At what strain along [010] under uniaxial stress does the minimum direct gap of FeTeSe (Pmn2_1) reach 1.985 eV, within 0.010 eV? We answer this with B3LYP calculations in VASP. All structures were relaxed with PBEsol before these calculations. We can carry out calculations at -1.5, -0.75, 0, +0.75 and +1.5 %, and at no other settings.

A first calculation at +1.5 % yields 1.823 eV. The opening run used the end setting and fell short. Only one side of the range is left to try, so the next run uses +0.75 %, giving 1.878 eV.

From the last two runs, a linear estimate gives roughly -0.71 %. The run at -0.75 %, the closest available, yields 1.979 eV. That meets the tolerance, and the search finishes after three runs.